To see at which strain along [11-20] under uniaxial stress GaS (P6_3/mmc) attains a band gap of 1.74 eV, within 0.02 eV, we run a sequence of calculations with r2SCAN+D3(BJ) in GPAW 26.7.0. We should keep in mind that runs can only be made at the following settings: 0, +1, +2 and +3 %.

The first calculation is done at 0 %. It gives 1.93 eV. With the first run at one end of the range and its value too high, there is only one direction left to search. +2 % comes next and yields 1.73 eV. This is within the tolerance, and the search is complete after two runs. An interpolation between the runs places exactly 1.74 eV at roughly +1.90 %.